### Finding the pressure that gives CoSn (P6/mmm) a chosen density

Here the task is to find the pressure that brings the density of CoSn (P6/mmm) to 8.9 g/cm³, with a tolerance of 0.1 g/cm³. The runs are done with PET-MAD-S 1.6 in UPET. My calculations are limited to the following settings: 0, 5, 10 and 20 GPa.

The first run, at 5 GPa, gives 9.2 g/cm³. The value so far is too high. Since pressure raises the density, I move to 0 GPa, which gives 8.9 g/cm³. This is close enough to the target of 8.9 g/cm³, and the search ends after two runs.